**Selecting from crystals of space group P3m1 that contain tin a crystal of given elastic constant C12**

Which of 10 crystals of space group P3m1 that contain tin attains an elastic constant C12 of 36.84 GPa, within a tolerance of 2.00 GPa? Candidates are calculated in turn, at the SevenNet-l3i5 level in SevenNet. Earlier calculations give the mean nearest-neighbour distance of each candidate, as listed in the table below.

| candidate | mean nearest-neighbour distance (Å) |
|---|---|
| Si5GeSn2 | 2.46 |
| SiSn | 2.58 |
| SiGe2Sn3 | 2.61 |
| GaAuPdSn | 2.70 |
| SiGe3Sn2 | 2.55 |
| In2AuSn | 2.98 |
| Si2SnPbC2 | 2.14 |
| Mg4SiSnO8 | 1.88 |
| VSiSnC | 2.07 |
| Si3GeSn2 | 2.49 |

Among crystals of space group P3m1 that contain tin, a larger mean nearest-neighbour distance has generally gone together with a lower elastic constant C12 in earlier results. The search makes use of this.

The first candidate is SiGe3Sn2, whose elastic constant C12 comes out at 39.83 GPa. To lower the result, a candidate with a larger mean nearest-neighbour distance is needed, and SiSn (2.58 Å) is calculated next, giving 39.69 GPa. The next candidate, SiGe2Sn3, has a larger mean nearest-neighbour distance, namely 2.61 Å, since the last result was too high. Its value is 41.54 GPa. Contrary to the rule of thumb, SiGe2Sn3 has moved away from the target, and so the mean nearest-neighbour distance cannot be the only factor. We carry on with the remaining candidates. The next candidate, GaAuPdSn, has a larger mean nearest-neighbour distance, namely 2.70 Å, since the last result was too high. Its value is 79.78 GPa. The calculation for GaAuPdSn runs counter to the rule of thumb and takes the result further from the target. Clearly, the mean nearest-neighbour distance is not the whole story, and the search continues. To lower the result, a candidate with a larger mean nearest-neighbour distance is needed, and In2AuSn (2.98 Å) is calculated next, giving 35.80 GPa. The target of 36.84 GPa is reached by In2AuSn, at 35.80 GPa, after five runs in all.